Which of these 12 crystals of four elements reaches a volume per atom of 14.36 Å³, within 0.20 Å³? Candidates are calculated singly with PBE+U in VASP.

The table below lists the mean atomic mass of each candidate, known in advance.

\begin{tabular}{lr}
\hline
candidate & mean atomic mass (u) \\
\hline
Mg4Ni6SbO12 (P1) & 33.18 \\
Sr5MnCo2O10 (Cm) & 42.83 \\
Mn8Zn3NiO16 (P-4m2) & 33.94 \\
Hf2MnCu2F14 (P1) & 42.37 \\
CsBaCrO3 (Cmce) & 61.71 \\
LiV3Zn2O8 (C2/m) & 29.89 \\
CaV4Mn3O12 (Cm) & 30.03 \\
GdMn2Co9Ni (Imm2) & 65.86 \\
MgZnCr3O8 (P6\_3mc) & 28.74 \\
LaFe3B4O12 (C2) & 27.08 \\
Sr6VMn3O14 (Amm2) & 40.23 \\
K4FeCuF8 (P4/mmm) & 30.55 \\
\hline
\end{tabular}

Earlier results for crystals of four elements show mean atomic mass and volume per atom mostly rising together: a higher mean atomic mass, a larger volume per atom. The next candidate is chosen accordingly.

First, CaV4Mn3O12. Its volume per atom comes out as 10.70 Å³.

To bring the value up, we choose a higher mean atomic mass. Sr5MnCo2O10 has 42.83 u and gives 14.32 Å³.

Its value matches 14.36 Å³ within the tolerance, so this is the crystal looked for.